For SiC (wurtzite), the task is to find the uniaxial strain along z at which the minimum direct gap equals 3.82 eV to within 0.01 eV. The runs below are PBEsol calculations done in the unnamed code. You may choose only among -3, -2.4, -1.8, -0.6 and 0 %, since no other settings can be run.

As a starting point, we take 0 %. The result is 3.86 eV.

The first run was made at an extreme setting, and the result was above the target. This leaves settings on one side only. We therefore try -0.6 % next and obtain 3.82 eV.

That is close enough to 3.82 eV, and no further runs are needed.